Suppose we need a crystal with a band gap of 0.829 eV, within 0.200 eV, and we have 17 crystals that contain nitrogen to choose from. The band gap is calculated with rSCAN in GPAW, one candidate at a time. It is important to know that the atomic positions and cell shapes came from an earlier relaxation with PBEsol. We already know the mean atomic mass for all candidates, and it is listed below.

```
candidate   structure  mean atomic mass (u)
GaInN2           P3m1                  53.1
Al2Ga3InN6       P31m                  38.5
Nb2MoN3         P-6m2                  54.0
GaIn2N3          P3m1                  56.9
InNi3N          Pm-3m                  61.0
Si3N4           Fd-3m                  20.0
Si5PbN8         F-43m                  32.8
Al2GaP2N        I-4m2                  33.3
YGa3N4           P3m1                  44.3
YSc4GaN6         P4mm                  35.2
Nb7MoN8          P2/m                  53.6
MgTiAl2N4       P-6m2                  22.8
LiSi2N3        Cmc2_1                  17.5
AlIn5N6          P3m1                  57.1
Al2Ga3BN6          Cm                  29.8
TiSiN2O            Cc                  24.0
ScInN2            R3m                  46.9
```

To choose among the candidates, we rely on earlier results for crystals that contain nitrogen. In those, a higher mean atomic mass has mostly been accompanied by a smaller band gap.

The first candidate is Si3N4, and the calculation gives a band gap of 3.995 eV.

The result is too high. Following our rule, we turn to YGa3N4, which has a higher mean atomic mass of 44.3 u, and obtain 2.009 eV.

From a linear estimate based on the last two results, the target lies at a mean atomic mass of about 58.7 u. Among those left, AlIn5N6 is nearest (57.1 u) and gives 0.379 eV.

Estimate by straight line: mean atomic mass ≈ 53.6 u. Next Nb7MoN8 (53.6 u): 0.000 eV.

The rule of thumb did not work for Nb7MoN8, whose result lies further from the target. The mean atomic mass is evidently not the whole story, and we keep searching. Since the result is too low, the next candidate should have a lower mean atomic mass. ScInN2, at 46.9 u, gives 1.645 eV.

A linear estimate from the last two results gives a mean atomic mass of about 50.2 u. The closest remaining candidate is GaInN2, at 53.1 u. The result is 0.704 eV.

Since this result falls within the tolerance, we have found the crystal that matches 0.829 eV, after six runs.